For Al2InP3 (P3m1), we look for the biaxial strain in the (0001) plane at which the density equals 3.289 g/cm³ within a tolerance of 0.009 g/cm³. The answer is found by running PET-OMAD-S calculations in UPET at several settings. Calculations in this data set can be run only at -3.6, -2.4, -1.2 and 0 %, and no intermediate settings are available.

The search begins at -1.2 %, where the result is 3.345 g/cm³. The value so far was too high, and since stretching a crystal usually lowers its density, the search moved to 0 %, which gave 3.289 g/cm³. The result falls within the tolerance around the target 3.289 g/cm³, which ended the search after two runs.